Selecting one of the crystals that contain nitrogen by its maximum zone-centre phonon frequency without LO shift

Which of the 13 crystals that contain nitrogen has a maximum zone-centre phonon frequency without LO shift within 20 cm⁻¹ of 595 cm⁻¹? I calculated the candidates in turn with PET-OMat-S, using UPET 0.3.1.

The table below gives the mean nearest-neighbour distance of the candidates, taken from earlier calculations.

| candidate | mean nearest-neighbour distance (Å) |
|---|---|
| Al2GaSbN4 (P3m1) | 1.9560 |
| ZrCrN2 (P-3m1) | 2.1762 |
| Pd4SnN4 (P-43m) | 2.1890 |
| TaWMo2N2 (P4mm) | 2.1766 |
| HfGeN2 (C2/m) | 2.1561 |
| TaNb2CN2 (Imm2) | 2.1809 |
| V2CN (P-6m2) | 1.9788 |
| TlMo3N (Pm-3m) | 2.2708 |
| ZrSiGe3SnN8 (Pm) | 1.8527 |
| LuCuBrN (P3m1) | 2.1567 |
| AlBSbN (Pmm2) | 1.9103 |
| Al3PN2 (I-4m2) | 2.0124 |
| Cd3BiAs2N (P-6m2) | 2.4928 |

For crystals that contain nitrogen, previous results indicate that the mean nearest-neighbour distance and the maximum zone-centre phonon frequency without LO shift tend to move in opposite directions: where the mean nearest-neighbour distance is larger, the maximum zone-centre phonon frequency without LO shift is mostly lower. This informs the order of candidates.

1. The first candidate is TlMo3N, with a calculated maximum zone-centre phonon frequency without LO shift of 503 cm⁻¹.
2. That is too low, so the next candidate should have a smaller mean nearest-neighbour distance: ZrCrN2, at 2.1762 Å. It gave 566 cm⁻¹.
3. Draw a straight line through the last two points. It reaches the target at a mean nearest-neighbour distance of roughly 2.1327 Å. HfGeN2, at 2.1561 Å, is the closest match left. It gives 635 cm⁻¹.
4. The value is too high. Moving to a larger mean nearest-neighbour distance, the next candidate was LuCuBrN, with 2.1567 Å, and it gave 590 cm⁻¹.

This crystal is accordingly the one that was being looked for, and no further candidates need to be examined.